**Status of the search among crystals with the bcc structure for a wanted elastic constant C12**

I have 9 crystals with the bcc structure to choose from, and I want one with an elastic constant C12 of 45 GPa within 6 GPa. I compute the elastic constant C12 for one candidate at a time, with r2SCAN in VASP.

The table below gives the mean nearest-neighbour distance of each candidate, as known from earlier calculations.

```
candidate	mean nearest-neighbour distance (Å)
Mo	2.73
Ni	2.40
Ti	2.82
Cu	2.46
Zr	3.10
Co	2.42
Tl	3.39
As	2.90
Sr	4.17
```

Among crystals with the bcc structure, earlier results show that a larger mean nearest-neighbour distance mostly goes with a lower elastic constant C12. I let this guide which candidate to try.

1. The first candidate is Cu, with an elastic constant C12 of 162 GPa.
2. Above target, so the next candidate is Tl, with a larger mean nearest-neighbour distance of 3.39 Å. It gives 29 GPa.
3. Drawing a straight line through the two latest results suggests a mean nearest-neighbour distance of roughly 3.28 Å. The closest remaining crystal is Zr, at 3.10 Å, which yields 94 GPa.

At this stage I have no further candidate to try. According to my results and the rule behind the search, the mean nearest-neighbour distance of the wanted crystal should be between 3.10 Å and 3.39 Å, and none of the untried crystals lies there. The closest I reached was 29 GPa, for Tl.